To find the biaxial strain in the (001) plane that brings the minimum direct gap of Mg4ZrSnO8 (P2/m) to 4.892 eV, within a tolerance of 0.030 eV, a sequence of HSE06@PBE calculations was run with GPAW 26.7.0. The geometries entering these calculations stem from an earlier relaxation with r2SCAN. Only the settings 0, +1.5, +3 and +4.5 % are accessible to the calculations, which restricts the comparison to these points.

The search begins at 0 %, where the result is 5.333 eV.

A value that is too high at the very end of the range leaves only the settings on one side to be tried, and the search accordingly moved to +1.5 %, where the result was 5.123 eV.

A linear estimate based on the two latest runs gives roughly +3.1 %, and the calculation at the closest available setting, +3 %, returns 4.902 eV.

This lies within the tolerance, and the search ended there.